In search of the right share of O replaced by N: the lattice parameter c of BaHf2PbO6 (Pmm2)

The aim here is to find the share of O replaced by N at which BaHf2PbO6 (Pmm2) attains a lattice parameter c of 4.129 Å, to within 0.002 Å. The answer comes from calculations with PBEsol, run in VASP 6.6.1. Within this study, a crystal can be computed at 0, 4.17, 8.33 and 16.67 % only.

The first run, at 0 %, gives 4.148 Å. Since the first run already used an extreme setting and its result came out too high, there was no choice about the direction of the next step. That step was 4.17 %, with a result of 4.141 Å. The two latest results, joined by a straight line, suggest about 11.3 %. At 8.33 %, the closest available value, the calculation gives 4.135 Å. Since the value is approaching the target but has not reached it, the following run is at 16.67 %. It returns 4.125 Å. The search ended without a match. The target of 4.129 Å falls between the results for the adjacent settings 8.33 % and 16.67 %, but both miss it by more than the tolerance allows. The nearest result came from 16.67 %, with 4.125 Å. Interpolating linearly between the two suggests the target would be reached at about 13.3 %.

The runs described above are gathered here in a single table, arranged in the order of their execution.

```
share replaced (%)  c (Å)
0                   4.148
4.17                4.141
8.33                4.135
16.67               4.125
```